Calculations with UPET at the PET-OMat-S level are employed to determine the pressure at which the volume per atom of ZnSiN2 (Pna2_1) equals 9.80 Å³ within 0.04 Å³. It should be kept in mind that the available settings are limited to 0, 5, 10, 15 and 20 GPa.

At 0 GPa, the initial calculation yields 10.57 Å³.

The result so far was too high, and since pressure lowers the volume per atom, the next run used 5 GPa, which gave 10.31 Å³.

The last two results, joined by a straight line, point to a setting of about 14.8 GPa. The nearest one, 15 GPa, gives 9.87 Å³.

Since the change so far is in the right sense but too small, the calculation is repeated further along at 20 GPa and yields 9.69 Å³.

The target of 9.80 Å³ falls between the results for 15 GPa and 20 GPa, two neighbouring settings, and since neither is within the tolerance, the search concluded without a match. The closest result is that of 15 GPa, at 9.87 Å³, while a straight line between the two points meets the target at about 16.9 GPa.